## Finding a crystal with a target mean nearest-neighbour distance among crystals of space group P2_1/m

This search targets a mean nearest-neighbour distance of 2.498 Å (within 0.020 Å) among 10 crystals of space group P2_1/m. I calculate candidates one by one with PBE in CP2K 2026.2. The following table lists the mean atomic mass of all candidates, which is known beforehand.

| candidate | mean atomic mass (u) |
|---|---|
| TiIrSi2 | 74 |
| ZrTiS4 | 45 |
| SiGe | 50 |
| Ge3C | 57 |
| NbMoAs2 | 85 |
| HfTiSi2 | 71 |
| KPH2 | 18 |
| ZrHfSe4 | 98 |
| CoNi2IrSi4 | 60 |
| ZrTiSi2 | 49 |

For crystals of space group P2_1/m, earlier results indicate that the mean nearest-neighbour distance is mostly larger where the mean atomic mass is higher. This guides my choice. The first candidate is ZrTiSi2, for which I obtain 2.553 Å. With the result above the target, I move to ZrTiS4, whose mean atomic mass of 45 u is lower. The calculation gives 2.495 Å. This crystal is the one sought, as its value is close enough to 2.498 Å to meet the tolerance.